Screening crystals that contain antimony for a crystal with a given maximum zone-centre phonon frequency without LO shift

Using PET-MAD-S 1.6+D3(BJ) in UPET 0.3.1, we compute the maximum zone-centre phonon frequency without LO shift of 10 crystals that contain antimony one by one until a candidate reaches 226.40 cm⁻¹ within 7.00 cm⁻¹.

All candidates come with a known mean atomic mass, given in the following table.

| candidate | structure | mean atomic mass (u) |
|---|---|---|
| Sb4Te3Se3 | Pmn2_1 | 110.7 |
| Al2Ga3SbAs3N3 | P31m | 54.3 |
| BiSb3Te5Se | R3m | 129.1 |
| Li2CuSb | F-43m | 49.8 |
| LiSbBr2F2 | Pmn2_1 | 54.4 |
| In3SbSe4S2 | Cm | 84.6 |
| GaSb | zinc blende | 95.7 |
| GaIn2SbP2 | P3m1 | 80.5 |
| Ga5SbAs4 | R3m | 77.0 |
| Ga3InSb4 | P3m1 | 101.4 |

The choice of candidates follows a trend seen in earlier results for crystals that contain antimony. In these, a higher mean atomic mass usually comes with a lower maximum zone-centre phonon frequency without LO shift. GaIn2SbP2 comes first, with a calculated maximum zone-centre phonon frequency without LO shift of 364.39 cm⁻¹. A higher mean atomic mass should lower the result, so we calculate Sb4Te3Se3, with 110.7 u, and find 209.96 cm⁻¹. A linear estimate from the last two results places the target near a mean atomic mass of 107.5 u. The nearest remaining candidate, Ga3InSb4 with 101.4 u, yields 222.39 cm⁻¹. The value matches the target of 226.40 cm⁻¹ within the tolerance, so this crystal ends the search after three runs.